The goal is a volume per atom of 12.927 Å³ for BaTiO3 (P4mm), give or take 0.030 Å³. The question is what biaxial strain in the (100) plane gets there. We use PET-OMAD-S calculations in UPET to find out. Runs were possible at a fixed set of settings only. These were 0, +0.8, +1.6 and +2.4 %.

We start at +1.6 %. The result is 13.006 Å³. The current value is too high. Here the physics helps, since stretching a crystal usually gives it more volume. The next setting is therefore 0 %. It gives 12.740 Å³. A straight line through the last two runs hits the target at about +1.12 %. The nearest available setting is +0.8 %. It gives 12.871 Å³. No setting hits the target. +0.8 % and +1.6 % sit next to each other, and their results bracket 12.927 Å³. Both miss by more than the tolerance allows. +0.8 % comes closest, at 12.871 Å³. Drawing a straight line between them puts the target near +1.13 %.

For reference, the table shows each run from the search above, in the order they were made.

```
strain (%)	volume per atom (Å³)
1.6	13.006
0	12.740
0.8	12.871
```